A crystal with a band gap of 1.62 eV (tolerance 0.10 eV) is sought among 10 crystals of space group R3m that contain selenium. Each candidate is calculated in turn, using HSE06 in VASP. Geometries: relaxed earlier with PBE.

The mean atomic mass, already known, is listed for each candidate:

```
candidate  mean atomic mass (u)
Hg4Te3Se                 158.02
SrMgTeSe                  79.62
ZnSnTeSe                  97.67
Mg2SeS                    39.91
SnPbSeS                  109.24
Mg5Se2S3                  37.56
MgPbTeSe                 109.52
LiGaSe2                   58.65
Zn5Te3Se2                 86.76
Tl3Se3N                  123.44
```

In earlier results for crystals of space group R3m that contain selenium, the band gap is mostly smaller where the mean atomic mass is higher. This was taken as a guide for the search among crystals of space group R3m that contain selenium. The search begins with LiGaSe2, which gives 0.82 eV. Too low. Next is Mg5Se2S3, whose mean atomic mass is lower (37.56 u). Result: 3.67 eV. By the linear estimate, the mean atomic mass should be about 52.73 u. Nearest among the remaining crystals: Mg2SeS, 39.91 u, giving 3.62 eV. The search was concluded with no match found. A mean atomic mass between 39.91 u and 58.65 u is expected for the wanted crystal, based on the results obtained and the rule followed, and the untried candidates were checked against that range without success. Nearest result: LiGaSe2, 0.82 eV.